For ScTaB4 (Pmmm), the share of B replaced by P was sought at which the lattice parameter b equalled 3.42 Å to within 0.01 Å. The runs used PBEsol in VASP. The workflow allowed runs at 0, 6.25, 12.5 and 25 % and at no other settings.

Starting at 0 %, the calculated value was 3.36 Å. The first run sat at one end of the range of settings and fell short of the target. With settings left on one side only, 6.25 % was chosen next. It gave 3.39 Å. A linear estimate from the last two runs put the target at about 12.5 %, so the next run was made at the nearest available setting, 12.5 %. It gave 3.42 Å. The tolerance was met at this point, and the search ended.

All runs were recorded in the following table in the sequence in which they were made.

| share replaced (%) | b (Å) |
|---|---|
| 0 | 3.36 |
| 6.25 | 3.39 |
| 12.5 | 3.42 |